### Screening crystals of space group Amm2 for a target formation energy

The search covered 15 crystals of space group Amm2, and the aim was a formation energy of −0.55 eV/atom, within 0.10 eV/atom. The formation energy was obtained for each candidate in turn with PBE in Quantum ESPRESSO 7.5.

Previous calculations supplied the mean nearest-neighbour distance of all candidates, which are set out in the following table.

| candidate | mean nearest-neighbour distance (Å) |
|---|---|
| La4Se3S2O2 | 2.57 |
| CsRbCa2Y2Te6 | 3.14 |
| TaNbV2O10 | 1.78 |
| Ga4SbP3 | 2.42 |
| BaSrTi2O6 | 2.07 |
| NbW2Mo3 | 2.74 |
| Al4As3P | 2.44 |
| AlGa3Sb2P2 | 2.49 |
| WMoSi2Ge2 | 2.65 |
| K4BiSbO5 | 2.28 |
| SrTiO3 | 2.06 |
| SrCaIr2O6 | 2.11 |
| Al4SbP3 | 2.42 |
| SrSn2PbO6 | 2.18 |
| In4SbP3 | 2.62 |

Previous results had indicated that, among crystals of space group Amm2, a larger mean nearest-neighbour distance usually meant a higher formation energy, and candidates were chosen with this in view.

1. Starting with K4BiSbO5, the calculation gave −1.32 eV/atom.
2. The value lay below the target. The next candidate therefore had a larger mean nearest-neighbour distance: AlGa3Sb2P2, with 2.49 Å, which gave −0.25 eV/atom.
3. A straight line through the two most recent results met the target at a mean nearest-neighbour distance of about 2.43 Å. Since Al4As3P came nearest with 2.44 Å, it was taken next and gave −0.52 eV/atom.

This result met the target of −0.55 eV/atom within the tolerance, so the crystal sought had been identified after three runs.